## Finding the biaxial strain in the (100) plane that gives ZrPbSeO2 (P4mm) the minimum direct gap I want

Which biaxial strain in the (100) plane brings the minimum direct gap of ZrPbSeO2 (P4mm) to 2.341 eV, within 0.006 eV, can be answered with PBE calculations in VASP, and that is what was done here. The choice is restricted to -2, -1, 0, +1 and +2 %, since those are the only settings at which runs can be made.

The first run, at 0 %, gives 2.312 eV. This falls short of the target, but one point alone does not tell the direction, so the next run is at -2 %. It gives 2.341 eV. That meets the target within the tolerance, so we can stop here.